This section looks for a crystal among 13 crystals that contain lanthanum whose formation energy is -2.043 eV/atom, within 0.100 eV/atom. Candidates are calculated one after another with MACE-MPA-0 in MACE. The table below lists the volume per atom of each candidate, taken from earlier calculations.

| candidate | structure | volume per atom (Å³) |
|---|---|---|
| La2ScRuO6 | P4/mmm | 13.05 |
| BaLaBiCl8 | C2 | 27.10 |
| LaSmSb2Te2 | P4mm | 30.64 |
| LaIn2BiO6 | R32 | 14.37 |
| LaTi2O6 | I-42m | 13.06 |
| CaLaAgTeO6 | F-43m | 14.35 |
| La2CuSi | P4/mmm | 24.94 |
| LaCuPO | R-3m | 17.48 |
| LaNi4Cu | P-6m2 | 14.69 |
| NaLaHfTiO6 | F-43m | 12.80 |
| LaY3P4 | I4/mmm | 24.04 |
| La3Pt3As4 | I-43d | 22.95 |
| LaMoGe3 | P6_3/mmc | 20.06 |

Earlier results for crystals that contain lanthanum show that those with a larger volume per atom mostly have a higher formation energy. This guides the choice of candidates. Starting with LaNi4Cu, the calculation gives -0.271 eV/atom. The result exceeds the target. Moving to a smaller volume per atom, the next candidate is NaLaHfTiO6 (12.80 Å³), which gives -3.243 eV/atom. Drawing a straight line through the last two points, the target lies near a volume per atom of 13.56 Å³. The closest candidate left is LaTi2O6, at 13.06 Å³, with a result of -3.080 eV/atom. That is too low, so a crystal with a larger volume per atom comes next: LaIn2BiO6, with 14.37 Å³. It gives -2.037 eV/atom. The search ends here, since this crystal meets the target of -2.043 eV/atom.